Selecting one of the crystals of four elements by its elastic constant C11

To find which of 8 crystals of four elements has an elastic constant C11 of 294.61 GPa within 7.00 GPa, candidates are calculated one at a time with SevenNet-l3i5+D3(BJ) in SevenNet. Earlier calculations provide the formation energy for all candidates, shown in the table.

| candidate | structure | formation energy (eV/atom) |
|---|---|---|
| Al4TeSeS2 | P3m1 | -0.6495 |
| RbInH8N4 | P4/n | -0.3407 |
| Al2Ga6TeSe7 | P3m1 | -0.5441 |
| Mg2HfTiO6 | R3 | -3.1411 |
| Ca4Al6SO12 | I-43m | -3.0341 |
| Li2TaNbO6 | R-3 | -2.6137 |
| BaHgAsF | P4/nmm | -1.7800 |
| Al2GaInN4 | P-42m | -0.8729 |

The choice is guided by a trend seen in earlier results for crystals of four elements: those with a higher formation energy mostly show a lower elastic constant C11.

The calculation for Al2GaInN4, the first candidate, gives 238.14 GPa.

The value falls short of the target. Next is Li2TaNbO6, which has a lower formation energy (-2.6137 eV/atom), and it gives 246.61 GPa.

Since the value is too low, the search turns to a lower formation energy, choosing Mg2HfTiO6 (-3.1411 eV/atom). It gives 296.26 GPa.

This crystal is the one that was looked for, so the search ends after three runs.